At which biaxial strain in the (100) plane would the mean nearest-neighbour distance of ZrSi3O8 (Fmm2) come to 1.6379 Å, within 0.0009 Å? We answered this with r2SCAN runs in VASP. The available runs covered -1.5, 0, +1.5 and +3 % and no other settings.

The first run, at −1.5 %, gave 1.6322 Å. The value was too low. Since stretching a crystal usually moves its atoms apart, the next run used +1.5 %, which gave 1.6441 Å. A straight line through the last two runs reached the target at about −0.1 %. The nearest available setting was 0 %, which gave 1.6379 Å. It was within the tolerance, so the search stopped there.